The lattice parameter a of Al7NiPt2Ru4 (P4mm) is to be brought to 3.0056 Å, within 0.0010 Å, by choosing the pressure. Calculations use PBEsol in VASP. Only the settings 0, 2, 4 and 6 GPa are available for calculation.

At 0 GPa, the first run yields 3.0160 Å.

The last result was too high. The relevant physical fact is that pressure usually shortens the lattice parameters. Accordingly, 2 GPa was chosen next. This run gave 3.0063 Å. This is within the tolerance. The search is complete.